Selection of a crystal from crystals of space group P4/mmm by its minimum direct gap

The question is which of 12 crystals of space group P4/mmm has a minimum direct gap of 1.56 eV, within 0.10 eV. The minimum direct gap is calculated for one candidate at a time with optB88-vdW in CP2K.

Earlier calculations provide mean nearest-neighbour distance for all candidates, as summarised below.

```
candidate   mean nearest-neighbour distance (Å)
SrCaHf2O6                                 2.211
LiCuCl2                                   2.565
NaLaZr2O6                                 2.222
Ba3HfSn2O9                                2.268
CsRbIBr                                   3.638
GaAlN2                                    2.091
Mg2TeS                                    2.828
MgCdS2                                    2.707
CaPbTe2                                   3.252
Pb2SeS                                    3.083
HfSn3O6                                   2.231
LuBi2ClO4                                 2.420
```

The choice was guided by a trend seen in earlier results for crystals of space group P4/mmm: a larger mean nearest-neighbour distance mostly comes with a smaller minimum direct gap. For MgCdS2, taken as the first candidate, 1.30 eV is obtained. This is too low, so a crystal with a smaller mean nearest-neighbour distance is taken next: LiCuCl2, with a mean nearest-neighbour distance of 2.565 Å. It gives 1.55 eV. The search therefore stops here, since this is the crystal that was sought.